The aim was to identify, among 11 crystals that contain hydrogen, a crystal whose maximum zone-centre phonon frequency without LO shift equals 961.3 cm⁻¹ to within 50.0 cm⁻¹. Calculations at the LDA level were run with VASP for one candidate at a time. For each candidate, the mean nearest-neighbour distance was determined in earlier calculations. These values are listed in the following table.

```
candidate                  mean nearest-neighbour distance (Å)
BaHI (P4/nmm)                                           2.9007
KHF2 (I4/mcm)                                           1.5188
LaH2 (fluorite)                                         2.4071
Ag2H (CdI2 type)                                        2.0953
CsCaH3 (cubic perovskite)                               2.4214
LuH2 (fluorite)                                         2.1305
KH (rock salt)                                          2.7361
AlH3 (R-3c)                                             1.7175
YHSe (P-6m2)                                            2.4143
BaAlSiH (P3m1)                                          2.1286
ScHF2 (P4/mmm)                                          1.9554
```

Since, for crystals that contain hydrogen, a larger mean nearest-neighbour distance has mostly been accompanied by a lower maximum zone-centre phonon frequency without LO shift in earlier results, candidates are chosen with this in view.

A first calculation for LuH2 gave 1231.2 cm⁻¹. A result above the target was obtained, so LaH2 was selected, having a larger mean nearest-neighbour distance of 2.4071 Å. The calculation gave 981.2 cm⁻¹. This crystal is therefore the one that was sought, and the search is ended.